### Selecting from crystals of three elements a crystal with a chosen estimated Vickers hardness

Which of 10 crystals of three elements reaches an estimated Vickers hardness of 5.46 GPa, within 0.10 GPa, is settled by calculation. With r2SCAN in the unnamed plane-wave code, the candidates are treated one at a time.

The table below lists the bulk modulus of each candidate, as known from earlier calculations.

\begin{tabular}{lrr}
\hline
candidate & structure & bulk modulus (GPa) \\
\hline
GaIn3P4 & Pm & 71.7 \\
AlGa2As3 & I-4m2 & 73.6 \\
Ga3As2P & I-4m2 & 77.3 \\
B4PN3 & P-43m & 290.6 \\
GaInAs2 & P-4m2 & 64.0 \\
AlIn2Sb3 & C222\_1 & 47.5 \\
Al3SbAs2 & P3m1 & 67.1 \\
In4As3P & Pm & 60.1 \\
Ga3AsP2 & Imm2 & 82.5 \\
GaInAs2 & P3m1 & 61.4 \\
\hline
\end{tabular}

The choice is guided by what earlier results show for crystals of three elements: a higher bulk modulus usually comes with a higher estimated Vickers hardness. The first candidate is In4As3P, whose estimated Vickers hardness comes out as 4.49 GPa. Since the value is too low, the next candidate is Al3SbAs2, with a higher bulk modulus of 67.1 GPa. Its result is 6.00 GPa. This is too high, so the next candidate should have a lower bulk modulus: GaInAs2 (P-4m2), with a bulk modulus of 64.0 GPa. It gives 5.46 GPa. Its result lies within the tolerance of the target, so this is the crystal sought, found after three runs.